### Exercise: adjusting the pressure to set the lattice parameter b of Si2SnO6 (C2)

Using VASP with PBE, we search for the pressure at which the lattice parameter b of Si2SnO6 (C2) equals 4.960 Å within 0.020 Å. Calculations can only be run at the following settings: 0, 3, 6 and 9 GPa.

The first run, at 9 GPa, gives 4.616 Å. At this stage the value is too low. We know that pressure usually shortens the lattice parameters, so we move to 6 GPa and obtain 4.671 Å. Not far enough yet, so the next run goes further, to 3 GPa. The result is 4.785 Å. A linear estimate from the last two runs puts the target at about −1.6 GPa. The nearest setting we can use is 0 GPa, giving 4.963 Å. The target of 4.960 Å is met within the tolerance, and the search ends here.